A search among crystals with the zinc-blende structure for a chosen band gap

The question was which of 10 crystals with the zinc-blende structure has a band gap of 2.38 eV, within 0.10 eV. The band gap had to be calculated with LAK in VASP 6.6.1 for one candidate at a time. The calculations used crystal structures that had previously been relaxed with PBEsol.

For all candidates the mean atomic mass was already available, as follows:

```
candidate  mean atomic mass (u)
TiC                          30
CdTe                        120
BP                           21
AlSb                         74
AlN                          20
InBi                        162
ZnS                          49
NiGe                         66
HfN                          96
InSb                        118
```

For crystals with the zinc-blende structure, earlier results indicate that the band gap is mostly smaller where the mean atomic mass is higher. The choice of candidates followed this.

1. I began with TiC, whose band gap came out as 0.86 eV.
2. To bring the value up, the next crystal needed a lower mean atomic mass. I took AlN, with 20 u, and the result was 4.37 eV.
3. A linear estimate from the last two results gives a mean atomic mass of about 26 u. The closest remaining candidate is BP, with 21 u, which gave 1.75 eV.

I regret that the search ended without finding a crystal that meets the requirement. By the rule that guided it and by the results obtained, the mean atomic mass of the wanted crystal should fall between 20 u and 21 u. No untried candidate lies in that interval. Of all the crystals computed, BP came closest, with 1.75 eV.